### Which of the crystals of space group Pm that contain platinum has the density we need

Goal: find, among 11 crystals of space group Pm that contain platinum, a crystal whose density is 6.078 g/cm³ give or take 0.100 g/cm³. Method: PBEsol, code: GPAW 26.7.0, one crystal per run. Below is the mean atomic mass of each candidate, known before the search starts.

```
candidate      mean atomic mass (u)
TiPt7Si5Ge3                  110.73
TiPtSiGe                      85.92
Ni2PdPtSi4                    66.40
Ni3PdPt2SiGe2                 94.00
Ti3Al4Pt                      55.83
NiPd4PtSi3                    84.86
PdPt3Si2Ge2                  111.64
CoPd2PtGe4                    94.67
ZrPt7Si5Ge3                  113.44
CoPd4PtSi3                    84.88
PdPtGe                       124.71
```

Earlier results tell us that for crystals of space group Pm that contain platinum, the density is mostly higher when the mean atomic mass is higher. That guides the choice here.

Our first calculation is for NiPd4PtSi3: 10.345 g/cm³.

That is too high, so next we take a crystal with a lower mean atomic mass: Ti3Al4Pt, whose mean atomic mass is 55.83 u. It gives 6.043 g/cm³.

That is within the tolerance, so this is the crystal we were looking for.